**Share of Pd replaced by Pt as a route to a target volume per atom in Pd (fcc)**

At which share of Pd replaced by Pt does the volume per atom of Pd (fcc) reach 14.66 Å³, within 0.02 Å³? Calculations with PBEsol in GPAW 26.7.0 answer this. Runs could be performed at 0, 25, 50, 75 and 100 % and at no other settings.

To begin with, a run at 100 % gives 15.04 Å³.

With the first run placed at the extreme end of the range and its result too high, the search could only move in one direction. 50 % was therefore tried next, giving 14.76 Å³.

On a straight line through the two latest results, the target falls at about 32 %, and the run at 25 %, the nearest available setting, gives 14.65 Å³.

That result is within the tolerance, and no further runs were needed.